# Finding the pressure at which CoPt (P4/mmm) reaches a target lattice parameter c

For CoPt (P4/mmm), which pressure brings the lattice parameter c to 3.6484 Å, within 0.0020 Å? We calculate it with PBEsol, using VASP. Only 0, 1.5, 3, 4.5 and 6 GPa are possible settings for a run here.

The first run, at 0 GPa, gives 3.6578 Å. The value so far is too high. Since pressure usually shortens the lattice parameters, the next setting to try is 3 GPa, and it gives 3.6401 Å.

A straight line through the last two runs reaches the target at about 1.6 GPa. The nearest available setting is 1.5 GPa, and it gives 3.6488 Å. That is within the tolerance, so the search stops here.

For reference, the table collects all runs from above in the order they were carried out.

```
pressure (GPa)   c (Å)
0               3.6578
3               3.6401
1.5             3.6488
```